The aim is the pressure that brings the volume per atom of Nb (bcc) to 17.7 Å³, within 0.1 Å³. Calculations with PET-OMat-S in UPET answer this. Computations were restricted to 0, 3, 6 and 12 GPa.

At 0 GPa, the first run yields 18.3 Å³.

6 GPa is chosen next because the value is too high and pressure lowers the volume per atom. It gives 17.7 Å³. The target of 17.7 Å³ is thus met within tolerance, after two runs.